# Workflow record: density of HfSi2 (fluorite) controlled by pressure

The aim was to find the pressure at which the density of HfSi2 (fluorite) reached 10.6 g/cm³, within 0.2 g/cm³. Calculations with PBEsol in the unnamed plane-wave code were used to answer this. The workflow allowed runs at -2, -1, 0, 3, 7, 15, 30, 50, 75 and 100 GPa and at no other settings.

A first calculation was made at 0 GPa. The result was 6.6 g/cm³.

Because pressure raises the density, a result that was too low indicated which side to search next. The workflow ran 50 GPa and obtained 9.1 g/cm³.

Following a straight line through the last two points, the target was expected at about 80.0 GPa. The next run, at 75 GPa, gave 9.9 g/cm³.

A straight line through the last two runs reached the target at about 96.9 GPa. The nearest setting available was 100 GPa, which gave 10.6 g/cm³.

This value was accepted as within the tolerance, which ended the search.